For In2AsP (R3m), the biaxial strain in the (10-10) plane is varied until the mean nearest-neighbour distance equals 2.581 Å within 0.002 Å. All runs use r2SCAN in VASP 6.6.1. Only the settings -1.5, 0, +1.5 and +3 % can be used for runs.

A first run at +1.5 % gives 2.595 Å. The value so far is too high. Since stretching a crystal usually moves its atoms apart, 0 % was run next. It gave 2.581 Å. This result lies within the tolerance, so no further runs are needed. Total: two runs.